Which biaxial strain in the (0001) plane gives BiSb3Te6 (R3m) an in-plane stress of −0.51 GPa within 0.05 GPa? Runs with SevenNet-0+D3(BJ) in SevenNet answer this. Of all settings, only -1, -0.5, +0.5 and +1 % can be used for runs.

First run at +1 % gives 0.43 GPa. Current value: too high. Because more stretching needs more tensile stress, the search moves to −0.5 % and obtains −0.24 GPa.

A straight line through the last two results points to about −1.10 %. The nearest setting, −1 %, gives −0.49 GPa. The search is complete after three runs, as this result lies within tolerance.

All runs, in the order made:

```
strain (%)  in-plane stress (GPa)
1                            0.43
−0.5                        −0.24
−1                          −0.49
```